### The pressure at which ScAl3 (Cu3Au type) attains a given Fermi velocity

Which pressure brings the Fermi velocity of ScAl3 (Cu3Au type) to 7.64 ×10⁵ m/s, within 0.03 ×10⁵ m/s, was established by successive PBEsol calculations with FLEUR MaX-R8.1. Calculations are available only at 0, 2.5, 5 and 10 GPa, so the search is confined to these settings.

The search begins at 0 GPa, where the value is 7.38 ×10⁵ m/s. With the first run placed at one end of the range of settings and its result too low, the remaining candidates all lay on one side, and the following run, at 5 GPa, gave 7.85 ×10⁵ m/s.

According to a linear estimate from the last two runs, the target lies near 2.8 GPa. At 2.5 GPa, the nearest setting available, the calculation yields 7.62 ×10⁵ m/s. That result falls within the tolerance, which brought the search to an end.